### Search for the biaxial strain in the (001) plane at which HfNiSi (half-Heusler) reaches a target maximum zone-centre phonon frequency without LO shift

For HfNiSi (half-Heusler), the biaxial strain in the (001) plane is varied until the maximum zone-centre phonon frequency without LO shift is 315.1 cm⁻¹ within 2.0 cm⁻¹. All runs use PET-OMat-S in UPET. The available settings are limited to -2.25, -1.5, -0.75 and 0 %.

A first run at 0 % yields 306.2 cm⁻¹. Because the first run, at the end of the range, already came out too low, the search moves to the remaining side and continues with -0.75 %: 315.2 cm⁻¹. The result is within the tolerance, and the search stops. Interpolation between the runs puts exactly 315.1 cm⁻¹ at about -0.742 %.